We seek the share of Si replaced by Ti at which SiO2 (P3_221) has a static permittivity of 6.75, within 0.20. The answer comes from PBEsol calculations in VASP 6.6.1. The available settings are 0, 33.3, 66.7 and 100 %. No others can be used.

First, a run at 0 %. It gives 4.64. The search started from an extreme setting. That run gave a value that was too low. All remaining settings therefore lie on one side. The next choice was 66.7 %, which gave 6.69. This is within the tolerance, and the search ends.